CuAgCl2 (P3m1): vary biaxial strain in the (0001) plane until the minimum direct gap is 1.569 eV (tolerance 0.010 eV). Calculated with GFN1-xTB using tblite 0.8.0. Runs are available only at -2.4, -1.2, 0, +1.2 and +2.4 %.

Run 1, at +1.2 %: 1.739 eV. To see which way to go from a value that is too high, run at 0 %. It gives 1.690 eV. Estimate by straight line: -3.0 %. Next run at -2.4 %: 1.564 eV. This is within the tolerance around the target of 1.569 eV, so the search ends here after three runs.